Goal: an in-plane stress of −1.8 GPa for Ge (P6_3/mmc), within 0.4 GPa, by choosing the biaxial strain in the (10-10) plane. Method: PET-MAD-S 1.6, run in UPET 0.3.1. Runs are available only at -3, -1.5, +1.5 and +3 %.

First run: at +1.5 %, the result is 1.9 GPa. So far the value is too high. We know that more stretching needs more tensile stress. The search therefore moves to −3 %. The result is −4.2 GPa.

A straight line through the last two runs reaches the target at about −1.2 %. The nearest available setting is −1.5 %. It gives −1.9 GPa. The result is close enough to −1.8 GPa. The search is complete after three runs.